To find the biaxial strain in the (001) plane at which the volume per atom of Nb2CN (C2/m) comes to 11.10 Å³ within 0.03 Å³, we ran PET-OMat-S calculations in UPET. Runs were only possible at -4.5, -3, -1.5 and 0 %.

We started at 0 %, which gave 11.30 Å³. Because stretching a crystal usually gives it more volume and the last result was too high, the next setting followed directly: -3 %. Its run gave 10.86 Å³.

Following a straight line through the last two points, the target should be reached near -1.4 %. We used -1.5 %, the nearest available setting, and obtained 11.08 Å³. With that, the target was met and the search was closed.

The following table lists the runs in the order in which they were done.

| strain (%) | volume per atom (Å³) |
|---|---|
| 0 | 11.30 |
| -3 | 10.86 |
| -1.5 | 11.08 |